**Finding the biaxial strain in the (001) plane at which Sc3Ga2InN6 (Cm) reaches a wanted density**

We look for the biaxial strain in the (001) plane at which Sc3Ga2InN6 (Cm) has a density of 5.96 g/cm³ (to within 0.01 g/cm³), using MACE-MPA-0 in MACE. Runs can be performed at -1.5, -0.75, 0, +0.75 and +1.5 %, but not at any intermediate setting.

At −1.5 %, the first result is 6.00 g/cm³. Because stretching a crystal usually lowers its density, a value that is too high points toward 0 %. That run gives 5.91 g/cm³.

A linear estimate from the last two results points to about −0.83 %, so we run at −0.75 % and obtain 5.96 g/cm³. This is within the tolerance, so the search ends here after three runs.